Screening crystals that contain tellurium for a chosen band gap

Which of 12 crystals that contain tellurium has a band gap of 2.1 eV, within 0.1 eV? To answer this, the band gap was calculated one candidate at a time using PBE in CP2K. All calculations were done on structures that had previously been relaxed with r2SCAN.

The mean atomic mass of every candidate is already known and is listed in the table below.

```
candidate,mean atomic mass (u)
MoTeO6 (P4/mbm),40
GaIn3Te4 (I-42m),116
GaInTe3 (P6_3/mmc),113
CaMg3Te8 (R-3),94
Sr2WTeO8 (I-4),51
MgTe2 (Pa-3),93
GaAgTe2 (R-3m),108
MgGe2TeO6 (Fm-3m),39
Sn2PbTe3 (P-3m1),138
GaInTeSe (Ima2),98
MgCd4Te4S (Cm),102
InMo3Te3 (P6_3/m),112
```

Previous results for crystals that contain tellurium reveal a tendency for a higher mean atomic mass to accompany a smaller band gap, and the candidates were chosen with this in mind.

The first calculation was done for Sn2PbTe3, and the result is 0.2 eV. Because the last result is too low, MgTe2 was taken next, as its mean atomic mass of 93 u is lower, and the calculation gives 1.1 eV. Drawing a straight line through the last two results, the target would be reached at a mean atomic mass of about 43 u, so the nearest remaining candidate, MoTeO6 (40 u), was calculated next and gives 0.4 eV. This does not fit the rule of thumb, since the result for MoTeO6 is further from the target, which means that more than the mean atomic mass is involved, and the search continues. Since the result is too low, I chose a crystal with a lower mean atomic mass next, namely MgGe2TeO6 (39 u), and it gives 2.1 eV. As this falls within the allowed deviation from 2.1 eV, this crystal is the one that was sought, and the search stopped here.